Among 8 crystals that contain oxygen, the search looks for one with a density of 5.85 g/cm³, within 0.10 g/cm³. Each candidate is calculated separately with RPBE+D3 in VASP.

For all candidates, the mean atomic mass is known beforehand:

| candidate | mean atomic mass (u) |
|---|---|
| BiClO (P4/nmm) | 86.8 |
| Sr3SnO (Pm-3m) | 79.5 |
| Cu2O (Pn-3m) | 47.7 |
| HfO2 (Pca2_1) | 70.2 |
| BaTiO3 (P4mm) | 46.6 |
| Al2O3 (R-3) | 20.4 |
| NiO (rock salt) | 37.3 |
| TiO2 (P4_2/mnm) | 26.6 |

The choice of candidate follows a trend from earlier results for crystals that contain oxygen: where the mean atomic mass is higher, the density is mostly higher as well.

The first run, for TiO2, yields a density of 4.14 g/cm³. The result lies below the target. Next is BaTiO3, whose mean atomic mass of 46.6 u is higher, and the calculation gives 5.67 g/cm³. From the last two results, a linear estimate puts the target at about 49.0 u in mean atomic mass. Among those left, Cu2O is nearest at 47.7 u, and its result is 5.84 g/cm³. The result is close enough to the target, and the search stops at this crystal.